For Na2Bi2SO3 (Imm2), which pressure brings the lattice parameter a to 4.722 Å, within 0.005 Å? We calculate it with PBE, using VASP 6.6.1. The available runs are at 0, 1, 2 and 4 GPa only.

Starting from 0 GPa, we obtain 4.731 Å. The value so far is too high. Since pressure usually shortens the lattice parameters, the next setting to try is 1 GPa, and it gives 4.707 Å. The two neighbouring settings 0 GPa and 1 GPa give results on either side of 4.722 Å, and both are outside the tolerance. 0 GPa is the nearer of the two, with 4.731 Å. If we connect the two results with a straight line, it meets 4.722 Å at about 0.4 GPa.